Adjustment of pressure to reach a specified lattice parameter c for In3Sb2N (Immm)

This search addresses the pressure at which In3Sb2N (Immm) attains a lattice parameter c of 14.9743 Å (tolerance 0.0600 Å), using SIESTA at the LDA level. The search was confined to the discrete settings 0, 1.5, 3 and 4.5 GPa.

The search is started at 0 GPa, where 15.7615 Å is obtained.

The current value was too high. Given that pressure usually shortens the lattice parameters, a run at 3 GPa was carried out, and 14.9720 Å was found.

The tolerance is therefore satisfied, and the search was completed after two runs.

The setting corresponding to exactly 14.9743 Å is estimated by interpolation at roughly 2.99 GPa.